## CsRbCl8 (Pc): search over biaxial strain in the (100) plane for a target in-plane stress

Goal: an in-plane stress of 0.03 GPa for CsRbCl8 (Pc), within 0.01 GPa, by tuning the biaxial strain in the (100) plane. Calculations: PBE in VASP. The settings open to me are -1.5, -0.75, +0.75 and +1.5 %, and nothing else.

I started at +1.5 % and got 0.07 GPa. Result is too high. From physics, more stretching needs more tensile stress. Next I ran +0.75 %, and it gave 0.03 GPa. That matches 0.03 GPa within tolerance. Done.